At which share of Zn replaced by Cd does the band gap of Mg4Zn3O7 (C2/m) come to 1.506 eV, within 0.060 eV? Calculations with PBE in the unnamed code answer this. The accessible settings are limited to 0, 33.3, 66.7 and 100 %.

The first run, at 0 %, gives 2.074 eV. First run at an extreme setting: value too high. Remaining settings are all on one side. Next run: 66.7 %, result 1.135 eV. From a straight line through the two latest results, the target falls at roughly 40 %. The closest available setting is 33.3 %. It yields 1.491 eV. The target of 1.506 eV is met within tolerance, and the search stops here.